To find a Drude plasma energy of 7.0 eV, within 0.2 eV, among 12 crystals of two elements, we evaluate the candidates one at a time with LAK in VASP 6.6.1.

The table below collects the volume per atom of every candidate, taken from earlier calculations.

| candidate | volume per atom (Å³) |
|---|---|
| IrRu (WC type) | 14.3 |
| OsSi (CsCl type) | 12.8 |
| WC (WC type) | 10.5 |
| NbC (rock salt) | 11.5 |
| AlCo (CsCl type) | 11.5 |
| LiAs (P4/mmm) | 16.4 |
| TiH2 (fluorite) | 7.3 |
| VW (CsCl type) | 14.8 |
| VRe (CsCl type) | 14.2 |
| TiH2 (I4/mmm) | 7.3 |
| RuSi (CsCl type) | 12.6 |
| AlCu (CsCl type) | 13.3 |

The choice follows a trend from earlier results for crystals of two elements: those with a larger volume per atom mostly have a higher Drude plasma energy.

A calculation for LiAs, the first candidate, yields 9.2 eV. To bring the result down, the next candidate is AlCu, whose volume per atom of 13.3 Å³ is smaller. It gives 7.1 eV. This matches the target of 7.0 eV, and the search stops after two runs.